This entry determines the pressure at which the volume per atom of LaB6 (Pm-3m) reaches 9.66 Å³, within 0.02 Å³, using LDA calculations in CP2K 2026.2. The data cover the settings 0, 2, 4, 6 and 8 GPa and no others.

Starting at 0 GPa yields 9.86 Å³. So far the result is too high, and pressure lowers the volume per atom. The search therefore moves to 4 GPa, which gives 9.66 Å³. Here the result is close enough to 9.66 Å³ to fall within the tolerance, which ends the search.